# Finding a crystal with a chosen net spin moment per atom among films with (100) faces that contain nickel

The question is which of 10 films with (100) faces that contain nickel has a net spin moment per atom of 2.442 μB, within 0.080 μB. The net spin moment per atom is calculated with PBE in Quantum ESPRESSO, one candidate at a time. Previous calculations have already provided the mean nearest-neighbour distance of all candidates, as shown here:

```
candidate       crystal structure                     film  mean nearest-neighbour distance (Å)
FeCoNi(100)                  I4mm                    3.7 Å                               2.3522
CoNi3PtRu(100)                  –  13 Å, Ru at the surface                               2.5132
BaCoNiAs2(100)              I-4m2                    6.1 Å                               2.4934
Ni3AuPt(100)                    –   8 Å, Au at the surface                               2.5492
NiPt2Mo(100)                    –   9 Å, Ni at the surface                               2.6063
Co3NiCu2(100)                C2/m                    8.3 Å                               2.4523
CoNi3PdPt(100)                  –  13 Å, Pd at the surface                               2.5186
MnFeNiPd(100)                Ama2                    8.6 Å                               2.4810
Ni2Au(100)                   C2/m                   19.6 Å                               2.5551
Fe5Ni(100)                   Cmmm                    4.0 Å                               2.4030
```

A rule of thumb from earlier work on films with (100) faces that contain nickel: where the mean nearest-neighbour distance is larger, the net spin moment per atom is mostly smaller. This guides the choice here. First up is Ni3AuPt(100), with a net spin moment per atom of 0.521 μB. To bring the value up, the next candidate needs a smaller mean nearest-neighbour distance. That is Fe5Ni(100), with 2.4030 Å, which gives 2.452 μB. So this crystal is the one, found after two runs.